For In3Ni2 (P-3m1), the pressure is varied until the c-axis product of resistivity and mean free path lies within 0.060 ×10⁻¹⁶ Ω m² of 17.783 ×10⁻¹⁶ Ω m². The c-axis product of resistivity and mean free path at each setting is calculated with PBEsol in VASP 6.6.1. Runs are available only at 0, 3, 6 and 9 GPa.

At 0 GPa, the starting point, the result is 18.616 ×10⁻¹⁶ Ω m². A run at one limit of the range gave a value that is too high. The search can only move inward from there. Next comes 3 GPa, with a result of 18.258 ×10⁻¹⁶ Ω m².

The last two results, joined by a straight line, point to about 7.0 GPa. We run the nearest available setting, 6 GPa, and obtain 17.792 ×10⁻¹⁶ Ω m². This meets the target of 17.783 ×10⁻¹⁶ Ω m² within the allowed deviation. No further runs are needed.